The density of crystals that contain carbon: locating a target value

This example searches among 10 crystals that contain carbon. The goal is a density of 9.1 g/cm³, within 0.3 g/cm³. Each run calculates one candidate with PBE in VASP. The mean atomic mass is known in advance for each crystal. Here are the values.

```json
[
  {"candidate": "ZrHf4C2N3", "structure": "Imm2", "mean atomic mass (u)": 87.12},
  {"candidate": "Ti5Al2C3", "structure": "R-3m", "mean atomic mass (u)": 32.93},
  {"candidate": "TaMoC2", "structure": "C2/m", "mean atomic mass (u)": 75.23},
  {"candidate": "Zr2HfCN2", "structure": "P3m1", "mean atomic mass (u)": 66.83},
  {"candidate": "Ge2Pb5C3", "structure": "P3m1", "mean atomic mass (u)": 121.73},
  {"candidate": "HfTi3CN3", "structure": "Amm2", "mean atomic mass (u)": 47.02},
  {"candidate": "SiCO4", "structure": "P4/nbm", "mean atomic mass (u)": 17.35},
  {"candidate": "ZrSi6C7", "structure": "I-4m2", "mean atomic mass (u)": 24.56},
  {"candidate": "Si4GeSnC4", "structure": "R3m", "mean atomic mass (u)": 35.17},
  {"candidate": "MoC2", "structure": "P6_222", "mean atomic mass (u)": 39.99}
]
```

Among crystals that contain carbon, a higher mean atomic mass mostly goes with a higher density. This is known from earlier results, and it guides our choice.

1. The search begins with ZrSi6C7, which gives 3.6 g/cm³.
2. Too low. We move to a higher mean atomic mass and choose ZrHf4C2N3 (87.12 u). This gives 11.9 g/cm³.
3. The last two results define a straight line. On it, the target falls at a mean atomic mass of about 66.02 u. Zr2HfCN2 comes closest, with 66.83 u, and gives 9.0 g/cm³.

This is the crystal sought. We found it after three runs.